Target uniaxial stress of CdTe (zinc blende) by varying the strain along [001] under uniaxial stress

Using UPET and PET-OMat-S, we sought the strain along [001] under uniaxial stress at which the uniaxial stress of CdTe (zinc blende) comes to 0.746 GPa, with a tolerance of 0.070 GPa. The possible settings are -3, -1.5, +1.5 and +3 %, and no others.

Starting at +1.5 %, we obtain 0.346 GPa. +3 % is run next, because the value is too low and more stretching needs more tensile stress. It gives 0.727 GPa. This lies close enough to the target of 0.746 GPa, and the search is complete after two runs.